The band gap of InOF (Fddd) should come to 2.903 eV, within 0.008 eV. Runs with HSE06@PBE in GPAW search for the shear strain between [100] and [010] that gives it. Structures come from an earlier relaxation with PBEsol. Settings are limited to 0, +2.25, +4.5 and +6.75 %.

A first run at 0 % yields 3.055 eV. Because the first run already sits at the end of the available range and its result is too high, the search continues on the one remaining side with +2.25 %, which yields 3.036 eV. Still short of the target, the search goes further to +4.5 %: 2.984 eV. The linear estimate from the last two runs is about +8.0 %, so the next run is at +6.75 %, the nearest setting: 2.900 eV. The result is within tolerance, which ends the search after four runs.